**HfN (rock salt): tuning the Drude plasma energy through the pressure**

For HfN (rock salt), the Drude plasma energy depends on the pressure. The aim is a Drude plasma energy of 9.22 eV, within 0.01 eV. We calculate it with PBE in Quantum ESPRESSO 7.5. Only the settings 0, 1.5, 3 and 4.5 GPa can be computed. Values between them are not available.

At 1.5 GPa, the starting point, the value is 9.14 eV. The value is below the target. The direction to move is not yet known, so we try 0 GPa. The result is 9.10 eV. On a linear estimate, the target lies at about 4.5 GPa. The nearest setting we can use is 4.5 GPa. There the value is 9.22 eV. The target of 9.22 eV is thus met. The search required three runs.